## Target maximum zone-centre phonon frequency without LO shift among crystals that contain indium

The 11 crystals that contain indium are searched for a maximum zone-centre phonon frequency without LO shift of 179.10 cm⁻¹, within 20.00 cm⁻¹, by calculating one candidate at a time with PET-OMat-S in UPET. Earlier calculations give the following values of mean nearest-neighbour distance for the candidates:

```
candidate   structure  mean nearest-neighbour distance (Å)
In2Pd3           R-3m                                 2.74
Al4In          I4/mmm                                 2.88
GaIn2SbP2        Imm2                                 2.50
InAu2Sb        P2_1/m                                 2.85
In5Sb3As2       I-4m2                                 2.77
ZrTiInC         P-6m2                                 2.43
InTlAsI          Fmmm                                 2.99
Al2GaIn2N5        R3m                                 1.97
Al2GaIn2P5         C2                                 2.42
GaInN2           P3m1                                 2.03
AlGaInN3         P2_1                                 1.96
```

In earlier results for crystals that contain indium, the maximum zone-centre phonon frequency without LO shift is mostly lower where the mean nearest-neighbour distance is larger. Candidates are chosen accordingly.

The search starts with GaIn2SbP2, whose maximum zone-centre phonon frequency without LO shift comes out as 328.69 cm⁻¹.

Since the value is too high, the search moves to a larger mean nearest-neighbour distance: In5Sb3As2 (2.77 Å), giving 194.34 cm⁻¹.

The result is within the tolerance, and this crystal is the one sought.